Search over biaxial strain in the (0001) plane for InAg (R-3m): the mean nearest-neighbour distance should come to 2.9350 Å within 0.0004 Å. Calculations: PBEsol, Quantum ESPRESSO 7.5. The available settings are 0, +1, +2 and +3 %, and no runs can be made at other values.

First run at 0 %: 2.9386 Å.

With the first run at one end of the range and its value too high, there is only one direction left to search. +1 % comes next and yields 2.9352 Å.

This meets the target within the tolerance, and no further runs are needed.